One by one, 9 sheets that contain tellurium can be calculated with HSEsol in VASP. The question is which of them has an electron affinity of 4.34 eV, within 0.03 eV. All geometries had first been relaxed with rev-vdW-DF2, a different method from the one used here.

The table shows the band gap for every candidate, taken from earlier calculations.

\begin{tabular}{lrr}
\hline
candidate & form & band gap (eV) \\
\hline
WTe2 & 2 layers & 1.4 \\
MoTe2 & turned 180°, Te over a hollow & 1.5 \\
Mo2Te3Se & 2 layers & 1.3 \\
SnTe & single layer & 0.8 \\
PbSb2Te4 & parallel, Te over Te & 0.9 \\
GeBi2Te4 & 2 layers & 1.0 \\
CrGeTe3 & 2 layers & 0.9 \\
GeSnSb4Te8 & 2 layers & 0.6 \\
SnSb2Te4 & 2 layers & 0.5 \\
\hline
\end{tabular}

The search is guided by earlier results for sheets that contain tellurium, in which a larger band gap usually came with a smaller electron affinity. For GeBi2Te4, the first candidate, the result is 4.30 eV. The result lies below the target. We move to a crystal with a smaller band gap, PbSb2Te4 (0.9 eV), and get 4.32 eV. This is the crystal the search was looking for, found after two runs.